# Search over biaxial strain in the (001) plane for the density of In4P3N (P-43m)

The question was at which biaxial strain in the (001) plane the density of In4P3N (P-43m) reached 4.819 g/cm³, within 0.006 g/cm³. It was answered with GFN1-xTB calculations in tblite. Runs were available for -1.6, -0.8, 0, +0.8 and +1.6 %, and only for these.

A first run was made at 0 %. It gave 4.852 g/cm³. The result up to this point was too high, and stretching a crystal usually lowers its density. The search accordingly moved to +1.6 %, where the value was 4.792 g/cm³. Taking a straight line through the previous two runs, the target lay at about +0.88 %. +0.8 % was the nearest setting available and gave 4.821 g/cm³. This was within the tolerance, and the search ended after three runs.